Targeting a given elastic constant C11 within crystals of space group R3m that contain phosphorus

Among 8 crystals of space group R3m that contain phosphorus, a crystal with an elastic constant C11 of 131.79 GPa, within 1.00 GPa, was sought. The elastic constant C11 was calculated for one candidate at a time with SevenNet-l3i5 in SevenNet.

The candidates and their volumes per atom, as obtained in earlier calculations, are as follows.

```
candidate   volume per atom (Å³)
Al5As3P2                   22.29
In5As2P3                   27.68
Ga5As2P3                   21.87
Ga3In2P5                   23.05
Al8SbAs3P4                 22.82
Ga5As4P                    23.11
Ga5AsP4                    21.35
Al5As2P3                   21.76
```

Earlier results for crystals of space group R3m that contain phosphorus show that those with a larger volume per atom mostly have a lower elastic constant C11. This trend guided the choice of candidates.

The search starts with Al5As2P3, which gives 140.42 GPa. The result is too high. The next candidate, Al8SbAs3P4, has a larger volume per atom (22.82 Å³) and gives 119.88 GPa. A straight line through the last two results puts the target at a volume per atom of about 22.21 Å³. Of the remaining candidates, Al5As3P2 (22.29 Å³) comes nearest and gives 131.71 GPa. The result matches the target of 131.79 GPa within the tolerance, so this is the crystal sought.